Objective: find the share of Cd replaced by Zn at which the mean nearest-neighbour distance of CdO (zinc blende) reaches 2.0662 Å, within 0.0100 Å. Method: MACE-MPA-0 calculations in MACE 0.3.16. Runs are available only at the following settings: 0, 25, 50, 75 and 100 %.

Starting at 75 %, the calculation gives 2.0396 Å. Too low. To establish the direction, the next run is at 100 %, which gives 2.0059 Å.

A straight line through the last two runs reaches the target at about 55 %. The nearest available setting is 50 %, which gives 2.0676 Å. The result meets the target of 2.0662 Å within tolerance. The search ends after three runs.